# Screening crystals of space group P-6m2 by transverse speed of sound

The question is which of 12 crystals of space group P-6m2 has a transverse speed of sound of 4.483 km/s, within 0.100 km/s. We calculate the transverse speed of sound one candidate at a time with PBEsol in the unnamed plane-wave code.

Here is the mean nearest-neighbour distance of each candidate, taken from earlier calculations:

| candidate | mean nearest-neighbour distance (Å) |
|---|---|
| Mo2SiC | 2.280 |
| Ta3MoN4 | 2.200 |
| InCu2Sn | 2.584 |
| Nb3MoN4 | 2.175 |
| ZrTaAlC | 2.387 |
| Zr4AlSiN2 | 2.407 |
| Ta2NbCN2 | 2.216 |
| NbAlWC | 2.298 |
| V3MoN4 | 2.067 |
| LaPtSb | 2.863 |
| Mo2GeC | 2.296 |
| Nb5C2N3 | 2.220 |

Among crystals of space group P-6m2, those with a larger mean nearest-neighbour distance mostly have a lower transverse speed of sound, judging by earlier results. That shapes which candidate we try. Starting with Mo2GeC, we get a transverse speed of sound of 4.102 km/s. That is too low, so we move to a crystal with a smaller mean nearest-neighbour distance: Nb5C2N3, at 2.220 Å. It gives 4.838 km/s. From the last two runs, a linear estimate suggests a mean nearest-neighbour distance near 2.257 Å. Mo2SiC is closest among the rest at 2.280 Å, and it comes out at 4.527 km/s. The search ends here after three runs: Mo2SiC gives 4.527 km/s, within tolerance of the target of 4.483 km/s.